Calculations with PBE+D3(BJ) in VASP 6.6.1 are used to find the strain along [1-100] under uniaxial stress that brings the transverse strain of VBiS4 (P-6m2) to -1.1 %, within 0.1 %. Calculations are available only at the following settings: -2.4, -1.2, +1.2 and +2.4 %.

The search begins at +1.2 %, with a result of -0.5 %.

Because a crystal that is stretched in one direction usually shrinks across it and the value so far is too high, +2.4 % is the setting to try next. It gives -1.1 %.

With this value inside the tolerance, the search is complete after two runs.